For Ta5Ge3 (I4/mcm), the uniaxial stress depends on strain along [110] under uniaxial stress. Which value gives -2.809 GPa, within 0.300 GPa? PET-OMat-S calculations in UPET decide. Only a limited set of settings is available. It consists of -1, -0.5, +0.5 and +1 %.

At +0.5 %, the first run gives 1.438 GPa. Our value is too high. Because more stretching needs more tensile stress, the search moves toward -0.5 %. That run gives -1.475 GPa. Next comes a linear estimate. The last two runs point to about -0.96 %. At -1 %, the closest setting, the result is -2.997 GPa. That is close enough to -2.809 GPa. The search stops after three runs.